Which of the crystals that contain calcium reaches the wanted effective electron mass

Which of 10 crystals that contain calcium has an effective electron mass of 0.52 mₑ, within 0.04 mₑ? The candidates were calculated one at a time with PBEsol in GPAW 26.7.0 to answer this.

Earlier calculations give the minimum direct gap of every candidate, and these values are collected in the following table.

| candidate | structure | minimum direct gap (eV) |
|---|---|---|
| Ca3SbCl3 | Pm-3m | 1.69 |
| Ca2TiSnO6 | Amm2 | 3.59 |
| SrCaTi2O6 | Fm-3m | 1.87 |
| CaZnO2 | P-4m2 | 1.84 |
| Ca2Zn2SeS3 | P3m1 | 1.44 |
| BaCaWMoO8 | I-4 | 3.77 |
| CaSeO4 | I4_1/a | 3.52 |
| CaY2Se4 | spinel | 2.04 |
| CaZrAl2O6 | P4/mmm | 2.40 |
| Na2CaSe2 | Ibam | 2.06 |

Among crystals that contain calcium, a larger minimum direct gap has mostly gone along with a larger effective electron mass in earlier results, which served as a guide in this search.

The first candidate is Ca3SbCl3, whose effective electron mass comes out as 0.43 mₑ.

To raise the value, the search moves to a larger minimum direct gap and takes CaZnO2 (1.84 eV), which gives 0.27 mₑ.

That CaZnO2 moves the result away from the target shows that the minimum direct gap is not the only factor at work, and the search carries on. As the result falls short of the target, Na2CaSe2, with a larger minimum direct gap of 2.06 eV, is calculated next and gives 0.27 mₑ.

Being too low, the result leads to CaSeO4, a candidate with a larger minimum direct gap of 3.52 eV. Its calculation gives 0.54 mₑ.

This is the crystal that was sought, and the search ends here.